The transverse speed of sound of ZrN (rock salt) should come to 4.699 km/s, within 0.060 km/s. The question is which share of N replaced by C achieves this, and MACE-MPA-0 calculations in MACE settle it. The calculations could be run only at 0, 25, 50, 75 and 100 %.

A first run at 75 % returns 5.327 km/s. The result lies above the target. A second run, at 50 %, is needed to find the direction. It yields 5.111 km/s. The last two runs define a straight line. It hits the target at roughly 2 %. At 0 %, the nearest setting, the value is 4.220 km/s. By a linear estimate, the target lies near 27 %. The next run uses the closest setting, 25 %. It returns 4.726 km/s. That counts as a match for 4.699 km/s. The search stops after four runs.

All of the calculations described so far appear below. They are listed in the order they were run.

```
share replaced (%)  transverse speed of sound (km/s)
75                                             5.327
50                                             5.111
0                                              4.220
25                                             4.726
```